GaSb (zinc blende): the share of Ga replaced by Al is sought at which the longitudinal speed of sound equals 4.19 km/s within 0.03 km/s. Runs use PET-OMat-S in UPET. Runs are available only at 0, 25, 50, 75 and 100 %.

Starting at 75 %, the calculation gives 4.46 km/s.

The value is too high, and one run does not show the direction. A second run at 25 % gives 4.18 km/s.

The target was 4.19 km/s. This result is within tolerance, and the search stops here.

The interpolated setting for exactly 4.19 km/s is about 26.8 %.